# Finding the biaxial strain in the (11-20) plane that gives CaMgO2 (R-3m) a chosen volume per atom

Which biaxial strain in the (11-20) plane gives CaMgO2 (R-3m) a volume per atom of 11.816 Å³ within 0.030 Å³? Runs with PBE in CP2K answer this. Runs are possible only at -2, -1, 0, +1 and +2 %.

At 0 %: 11.985 Å³.

Current value: too high. Because stretching a crystal usually gives it more volume, the search moves to −2 % and obtains 11.648 Å³.

A straight line through the last two runs reaches the target at about −1.0 %. The nearest available setting, −1 %, gives 11.815 Å³.

The search is complete after three runs, as this result lies within tolerance.